At what biaxial strain in the (001) plane does the density of Ni2PdPtSi4 (Pm) equal 8.34 g/cm³ to within 0.01 g/cm³? This is determined by LDA calculations in SIESTA. Calculations are available only at the following settings: -1.6, -0.8, 0, +0.8 and +1.6 %.

A first calculation at 0 % returns 8.41 g/cm³.

It is known that stretching a crystal usually lowers its density. With the present value too high, the next run uses +0.8 % and gives 8.34 g/cm³.

The deviation from 8.34 g/cm³ is within the tolerance. The search is complete after two runs.